The task is to find the share of Sb replaced by P at which InAlSb2 (R3m) has a lattice parameter b of 4.3821 Å. A deviation of 0.0200 Å is allowed. Each run uses LDA in VASP. Settings in between cannot be run. The allowed settings are 0, 16.7, 50, 83.3 and 100 %.

We begin with 100 %. This gives 3.9850 Å. The first run was made at an extreme setting. Its result was too low. That leaves only the settings on one side. The next choice is 50 %, which gives 4.2240 Å. By a straight line through the last two points, the target lies at about 17 %. We run at 16.7 %, the nearest setting. This gives 4.3778 Å. This result matches 4.3821 Å within the tolerance. So the search is complete.